# Adjusting the biaxial strain in the (001) plane to give Li2PbAsN (P4/mmm) a chosen mean nearest-neighbour distance

Here I looked for the biaxial strain in the (001) plane that gives Li2PbAsN (P4/mmm) a mean nearest-neighbour distance of 2.3208 Å, allowing a deviation of 0.0020 Å. All runs used PBE in VASP 6.6.1. Since the calculations can only be done at -1, -0.5, 0, +0.5 and +1 %, the question really comes down to which of these settings gets closest.

Starting at 0 %, the value is 2.3122 Å.

The current result is too low, and stretching a crystal usually moves its atoms apart. Putting those two together, the next setting to try was +0.5 %. It gave 2.3203 Å.

That is close enough to 2.3208 Å, so no further runs were needed.